At which pressure does the mean nearest-neighbour distance of LuF3 (P-3m1) come to 2.124 Å? We accept results within 0.003 Å. The calculations use r2SCAN+D4 in VASP 6.6.1. Only the following settings are possible for the runs: 0, 4, 8 and 12 GPa.

The first run is at 0 GPa. It gives 2.175 Å.

The value so far is too high. We know that pressure usually brings the atoms closer together. So the next run used 8 GPa. It gave 2.137 Å.

A straight line through the last two runs reaches the target at about 10.7 GPa. The nearest setting we can use is 12 GPa. It gives 2.122 Å.

That is close enough to the target of 2.124 Å. The search stops here.